## Which of the crystals that contain phosphorus reaches the wanted minimum direct gap

The question here is which of 12 crystals that contain phosphorus has a minimum direct gap of 1.989 eV, within 0.080 eV. The minimum direct gap is calculated for one candidate at a time with r2SCANh in VASP 6.6.1. Before these calculations, the crystal structures had been relaxed with a different method, r2SCAN.

Already known for every candidate, the mean atomic mass is given in the following table.

```
candidate,structure,mean atomic mass (u)
MgSiAsP,I2_12_12_1,39.6
NaZnP,P4/nmm,39.8
In4BiP3,P-43m,95.1
RbCdP,P4/nmm,76.3
KInP2S7,C2,40.0
CsCdP,P4/nmm,92.1
KCdP,P4/nmm,60.8
ScPdP,half-Heusler,60.8
GaAlP2,I-42d,39.7
Al3BP2N2,P-4m2,22.7
Na2ScPCO7,P2_1/m,20.5
NaMgP,P4/nmm,26.1
```

Earlier results for crystals that contain phosphorus indicate that a higher mean atomic mass mostly goes with a smaller minimum direct gap, and the workflow uses this to choose among the candidates.

The first calculation, for NaZnP, yields 1.831 eV. With the last result too low, MgSiAsP is chosen next for its lower mean atomic mass of 39.6 u. Its calculation gives 2.015 eV. This crystal is therefore the one the search was looking for, and the search ends after two runs.